Crystals of space group P3m1 screened by minimum optical phonon frequency

Task: among 15 crystals of space group P3m1, find one whose minimum optical phonon frequency is 200.9 cm⁻¹, within 5.0 cm⁻¹. The minimum optical phonon frequency comes from PET-OMAD-S calculations in UPET, done one at a time. The mean atomic mass is already known for every candidate:

| candidate | mean atomic mass (u) |
|---|---|
| Zr2VCN2 | 45.57 |
| Mg3SeS2 | 36.00 |
| Ga2AsP | 61.34 |
| Mg3Sn3SeS5 | 55.69 |
| Al2InAsP2 | 50.94 |
| Zn2HgTeSe2 | 102.82 |
| ScAlN2 | 24.99 |
| ZrW2N3 | 83.49 |
| Zr5HfCN5 | 59.72 |
| HfTaV2N4 | 64.67 |
| Ga3AsPN | 54.85 |
| CsAu3IN | 144.12 |
| Mg3Cd3Se5S | 69.76 |
| Zn4SeS3 | 54.58 |
| Mg2Cd4Te3Se3 | 93.16 |

In crystals of space group P3m1, as earlier results show, the minimum optical phonon frequency mostly falls as the mean atomic mass rises: a higher mean atomic mass goes with a lower minimum optical phonon frequency. This guides the search.

1. Ga2AsP is calculated first. The result is 60.2 cm⁻¹.
2. The value lies below the target, so the next candidate needs a lower mean atomic mass. ScAlN2, with 24.99 u, gives 199.4 cm⁻¹.

This crystal is the one that was looked for, and the search ends after two runs.